This section determines the pressure for which Rh (fcc) attains a lattice parameter a of 3.740 Å, to within 0.002 Å, using LDA calculations in ABINIT. Runs can be carried out only at 0, 3, 6 and 9 GPa, so the answer has to be found among these settings.

The first calculation, at 3 GPa, gives 3.745 Å. Pressure usually shortens the lattice parameters, as is known from physics. With the current value too high, this fixes the side on which the next setting lies, and 6 GPa was therefore run. Its result was 3.734 Å. No available setting meets the target. The neighbouring settings 3 GPa and 6 GPa give results on either side of 3.740 Å, but both lie outside the tolerance. Of the two, 3 GPa comes closer, with 3.745 Å, and a linear interpolation between them places the target at about 4.4 GPa.